At which biaxial strain in the (100) plane does the density of SiGe7 (Pmm2) come to 5.247 g/cm³, within 0.020 g/cm³? Calculations with Tersoff, run in LAMMPS 22 Jul 2025, are used to find out. Results can only be obtained for -3, -1.5, 0, +1.5 and +3 %.

Starting at 0 %, the result is 4.999 g/cm³. At this stage the result is too low. It is known that stretching a crystal usually lowers its density, so the search moved to -1.5 %, which gave 5.117 g/cm³. On a linear estimate from the two latest runs, the target lies near -3.2 %. The nearest setting is -3 %, giving 5.236 g/cm³. This lies within the tolerance, so the search ends here.